Search for the pressure that gives AuSn (NiAs type) a target mean nearest-neighbour distance

Target: a mean nearest-neighbour distance of 2.761 Å for AuSn (NiAs type), within 0.002 Å, reached by adjusting the pressure. Each run is a PBEsol+D3(BJ) calculation in GPAW 26.7.0. Calculations are possible at 0, 2, 4 and 6 GPa and at no other setting.

At 0 GPa, the first result is 2.789 Å. So far the result is too high. It is known that pressure usually brings the atoms closer together. The next setting was therefore 2 GPa, which gave 2.774 Å. The last two runs, joined by a straight line, point to about 3.7 GPa. At 4 GPa, the nearest available, 2.760 Å is obtained. This is close enough to the target. The search was completed in three runs.